### Which of the crystals that contain tellurium has the wanted shear modulus?

The task is to find, among 12 crystals that contain tellurium, one with a shear modulus of 33 GPa, within 1 GPa. Candidates are calculated one after another with PET-OMat-S in UPET 0.3.1.

For each candidate, the volume per atom is available from earlier calculations:

| candidate | structure | volume per atom (Å³) |
|---|---|---|
| TlAgTeS | P1 | 31.1 |
| MnHgTe2 | R3m | 34.2 |
| Pb3TeSeS | P3m1 | 30.7 |
| NaSbTe2 | P4/mmm | 30.7 |
| Mg2Zn5CdTe8 | R3m | 31.6 |
| ZnAg2GeTe4 | I-4 | 31.5 |
| ZnSnTe2 | R-3m | 28.0 |
| MgZn2Hg3Te6 | P3m1 | 34.1 |
| NiTe | NiAs type | 18.4 |
| IrTe2 | Pnnm | 24.7 |
| Hg4TeSe2S | P4/mmm | 25.3 |
| CaLuScTe2Se2 | P2/m | 29.7 |

The choice is guided by earlier results for crystals that contain tellurium, in which a larger volume per atom mostly goes with a lower shear modulus.

We start with ZnSnTe2, which gives 15 GPa. The result lies below the target, so we pick NiTe, whose volume per atom of 18.4 Å³ is smaller. Its result is 34 GPa. This matches the target of 33 GPa within the tolerance, so this crystal is the one we were looking for, found after two runs.